Calculations with LDA in SIESTA 5.4.2 tell us at which thickness of a hydrogen-capped film with (110) faces the ionisation energy of SiC (zinc blende) equals 5.41 eV within 0.01 eV. The available runs use 4.6, 6.2, 7.7 and 9.2 Å, and nothing lies in between.

The search begins at 7.7 Å, which gives 5.28 eV. This is too low, and a single run does not show which way to go. A second run at 9.2 Å gives 5.26 eV. The direction is wrong, so we switch sides and calculate at 6.2 Å. The result is 5.33 eV. The last step goes the right way but not far enough, so we move on to 4.6 Å. It gives 5.41 eV. That is close enough to the target of 5.41 eV, and the search ends here.